Of 8 crystals of space group Pbam that contain oxygen, one is sought whose band gap on the k-point mesh comes to 2.70 eV, within 0.10 eV. Each candidate is calculated in turn with PBE+U in VASP. A gap below 0.1 eV counts as zero. The formation energy of each candidate is known from earlier calculations and is listed below.

| candidate | formation energy (eV/atom) |
|---|---|
| Lu2Ni2O5 | -2.588 |
| CsCrOF3 | -2.649 |
| Ba2Cr2O5 | -2.593 |
| Mn2Ga4O9 | -1.992 |
| Mn2Ga2In2O9 | -1.888 |
| Ga4Ni2O9 | -1.644 |
| CsVOF3 | -2.996 |
| Mn4Sb2O9 | -1.843 |

Among crystals of space group Pbam that contain oxygen, a higher formation energy has mostly gone with a smaller band gap on the k-point mesh in earlier results, and the search uses this as a guide. The search starts with Ba2Cr2O5, which gives 1.01 eV. Too low, so the search moves to a lower formation energy. The choice is CsVOF3, with -2.996 eV/atom, which gives 2.71 eV. Its result meets the target of 2.70 eV within the tolerance, and the search among the crystals ends.